### Finding the biaxial strain in the (0001) plane at which SiGe3 (R-3m) reaches a target density

The aim is the biaxial strain in the (0001) plane that brings the density of SiGe3 (R-3m) to 4.296 g/cm³, within 0.010 g/cm³. Calculations with rev-vdW-DF2 in CP2K answer this. Runs exist for 0, +1, +2 and +3 % and for no other setting.

At 0 %, the first run yields 4.435 g/cm³. Because stretching a crystal usually lowers its density, a value that is too high calls for +2 %. This gives 4.293 g/cm³. At +2 %, the result of 4.293 g/cm³ meets the target. The search took two runs. Exactly 4.296 g/cm³ corresponds, by interpolation between runs, to about +1.96 %.